Which of 10 crystals that contain titanium has a bulk modulus of 42 GPa, within 1 GPa? The bulk modulus is calculated for one candidate at a time with rVV10 in the unnamed plane-wave code. As a starting point, the table below gives the volume per atom of each candidate, taken from earlier calculations.

| candidate | structure | volume per atom (Å³) |
|---|---|---|
| TiNbSe | P4/nmm | 19.23 |
| ZrTiSe3S3 | Pm | 21.90 |
| TiMo3Se8 | P-6m2 | 21.66 |
| TiSnSeS3 | P3m1 | 22.66 |
| TiMo3Te8 | P-6m2 | 27.01 |
| TiPtSe4 | P2/m | 22.60 |
| Zr2TiTe6 | C2/m | 30.29 |
| ZrTiP2Cl2 | Pm | 22.56 |
| TiMoTe4 | P-6m2 | 27.48 |
| Ti4Te3Se3S2 | P3m1 | 24.28 |

The choice of the next candidate follows a tendency seen in earlier results for crystals that contain titanium, where a larger volume per atom mostly goes with a lower bulk modulus. For TiMoTe4, the first candidate, the bulk modulus comes out as 37 GPa. The result lies below the target. Moving to a smaller volume per atom, we calculate Ti4Te3Se3S2 (volume per atom 24.28 Å³) and find 37 GPa. Since the result is too low, the next candidate should have a smaller volume per atom. We choose TiSnSeS3, with 22.66 Å³, and obtain 37 GPa. Because this is too low, the search moves to TiMo3Se8, a crystal with a smaller volume per atom of 21.66 Å³. Its result is 48 GPa. The last two results define a straight line that reaches the target at a volume per atom of about 22.21 Å³. The nearest candidate still available is ZrTiSe3S3, with 21.90 Å³, and its result is 41 GPa. The search thus ends with this crystal, which meets the target within the tolerance.